This section looks for the biaxial strain in the (001) plane that gives FeOF (Pmn2_1) a mean nearest-neighbour distance of 1.9221 Å, within 0.0010 Å. All runs use r2SCAN in VASP. Calculations are available only at -3.6, -2.4, -1.2 and 0 %.

At -1.2 %, the first run gives 1.9281 Å. A result that is too high calls for a change of setting. The change is chosen because stretching a crystal usually moves its atoms apart. -2.4 % is taken next. It yields 1.9217 Å. The tolerance is met. The search took two runs in total. By interpolation, the setting for exactly 1.9221 Å is about -2.33 %.